# Adjusting the biaxial strain in the (001) plane to obtain the required mean nearest-neighbour distance in In6AsP5 (C222)

The question addressed here is which biaxial strain in the (001) plane gives In6AsP5 (C222) a mean nearest-neighbour distance of 2.5461 Å, to within 0.0020 Å. Runs are carried out with r2SCAN in VASP. Only the settings -2.4, -1.2, 0, +1.2 and +2.4 % are available for these runs.

At 0 %, the starting point, the result is 2.5644 Å. The value so far is too high. Since stretching a crystal usually moves its atoms apart, the next setting lies on the side this indicates, and −2.4 % gives 2.5455 Å. That lies within tolerance of the target of 2.5461 Å, and the search stops after two runs.